Screening crystals that contain silicon for a target density

Task: among 12 crystals that contain silicon, find one with a density of 9.069 g/cm³ ± 0.300 g/cm³. Each candidate is calculated separately with PBE in GPAW 26.7.0. The mean atomic mass of each candidate is already known:

```json
[
  {"candidate": "TaSiGe4Pb2 (P-42m)", "mean atomic mass (u)": 114.2},
  {"candidate": "Si3Ge (C2/m)", "mean atomic mass (u)": 39.2},
  {"candidate": "Si8GeSnC2 (Cm)", "mean atomic mass (u)": 36.7},
  {"candidate": "TiNbSiGe (Pmmn)", "mean atomic mass (u)": 60.4},
  {"candidate": "WMoSiC (Pmm2)", "mean atomic mass (u)": 80.0},
  {"candidate": "Hf2Si (I4/mcm)", "mean atomic mass (u)": 128.4},
  {"candidate": "Si6SnC (Pm)", "mean atomic mass (u)": 37.4},
  {"candidate": "Ni3PtSiGe3 (Pm)", "mean atomic mass (u)": 77.1},
  {"candidate": "TiWMo2Si8 (I-4m2)", "mean atomic mass (u)": 54.0},
  {"candidate": "Zr2SiC (Pmm2)", "mean atomic mass (u)": 55.6},
  {"candidate": "CoNiSi2 (P4/mmm)", "mean atomic mass (u)": 43.4},
  {"candidate": "MnSi (P6_3/mmc)", "mean atomic mass (u)": 41.5}
]
```

The mean atomic mass serves as a guide here, since earlier results for crystals that contain silicon show that a higher mean atomic mass mostly comes with a higher density.

First run: Zr2SiC, giving 5.521 g/cm³. The value falls short of the target, so the next candidate has a higher mean atomic mass. WMoSiC, at 80.0 u, gives 10.205 g/cm³. The linear estimate is a mean atomic mass of about 74.1 u. Of the remaining candidates, Ni3PtSiGe3 comes closest with 77.1 u, and it gives 9.044 g/cm³. That is the crystal sought. Search complete after three runs.